## Search over biaxial strain in the (0001) plane for a target in-plane stress of BeTe (wurtzite)

This section determines the biaxial strain in the (0001) plane for which BeTe (wurtzite) has an in-plane stress of 3.196 GPa, with a tolerance of 0.300 GPa. The calculations were done with SIESTA at the vdW-DF-cx level. Calculations are available only at the following settings: -1.5, -0.75, +0.75 and +1.5 %.

A first calculation at -0.75 % yields -1.626 GPa. More stretching needs more tensile stress, and the value so far is too low. The next run accordingly uses +1.5 % and yields 3.233 GPa.

The deviation from the target is within the tolerance, which ends the search. An interpolation between the runs places the exact value of 3.196 GPa near +1.483 %.